Among 15 crystals of three elements, which one has a mean nearest-neighbour distance of 1.9916 Å, within 0.0300 Å? I find out with r2SCAN+rVV10 calculations in the unnamed plane-wave code, one crystal at a time.

For each candidate I already have the mean atomic mass, shown in the table below.

```
candidate  structure  mean atomic mass (u)
VNi4Mo          Pmmn                    64
TaPdSi         P-62m                   105
Ca3MgCl8        C2/m                    36
Ga2AsN            Cm                    57
Ta6AlNi         Pm-3                   146
MgSnSe2       P4/nmm                    75
AlB3N4          C2/m                    14
PtSnSe4        P-3m1                   105
ZnPb2F6       I4/mmm                    66
Ge2SeS            P1                    64
ScZnNi          Cmcm                    56
Cd2TeSe         R-3m                   108
CaNiO2          Cmcm                    33
GePb6C5         P3m1                   115
WSnTe4          P3m1                   135
```

In earlier results for crystals of three elements, the mean atomic mass and the mean nearest-neighbour distance mostly rise together: a higher mean atomic mass usually means a larger mean nearest-neighbour distance. I let this guide the search.

The first candidate is Cd2TeSe, and its mean nearest-neighbour distance comes out as 2.8949 Å.

Since the value is too high, I move to AlB3N4, whose mean atomic mass is lower at 14 u. The result is 1.4950 Å.

By a straight line through the two latest results, the target should lie at a mean atomic mass near 47 u. The remaining crystal closest to this is ScZnNi (56 u). Its result is 2.5443 Å.

I draw a straight line through the last two points and read off a mean atomic mass of about 34 u. Among those left, CaNiO2 (33 u) is nearest, and I get 1.9916 Å.

So this crystal is the one I wanted, and I stop here.